**A crystal with a set minimum optical phonon frequency, sought among crystals of three elements**

Target: a minimum optical phonon frequency of 63.6 cm⁻¹, within 3.0 cm⁻¹, among 9 crystals of three elements. Each candidate is calculated in turn with PBE in GPAW.

Values of volume per atom from earlier calculations are given for each candidate in the table below.

```
candidate              volume per atom (Å³)
K5Br2Cl3 (C2/m)                      34.127
In2SeS2 (C2)                         24.053
Al3Sb2P (I-4m2)                      26.706
LiAlAg2 (P4/mmm)                     16.048
HfNiGe (half-Heusler)                16.832
Li2MgSn (Heusler)                    18.690
In2SbP (P-4m2)                       30.937
Ga2InSb3 (I-4m2)                     31.932
LiMgSb (half-Heusler)                21.610
```

Among crystals of three elements, a larger volume per atom has mostly gone with a lower minimum optical phonon frequency in earlier results. The choice is guided by this.

First candidate: Li2MgSn. Result: 136.1 cm⁻¹. Too high. Next comes Al3Sb2P, whose volume per atom is larger (26.706 Å³). Result: 62.4 cm⁻¹. With this, a crystal matching the target of 63.6 cm⁻¹ is identified. The search ends here.